At what biaxial strain in the (0001) plane does the volume per atom of AlGa2InO6 (R3) come to 10.015 Å³, within a tolerance of 0.020 Å³? Calculations with PBE in VASP are used to find out. Calculations for this entry are available only at -3, -2, -1 and 0 %.

The opening run is made at 0 % and comes out at 10.425 Å³.

The value so far is too high, and since stretching a crystal usually gives it more volume, the next setting to try is -2 %, which gives 10.158 Å³.

A straight line through the last two runs reaches the target at about -3.1 %. The nearest available setting is -3 %, which gives 10.027 Å³.

The result lies within the allowed deviation from the target, so the search ends after three runs.

The runs described above are listed in the table below in the order in which they were made.

```
strain (%)  volume per atom (Å³)
0                         10.425
-2                        10.158
-3                        10.027
```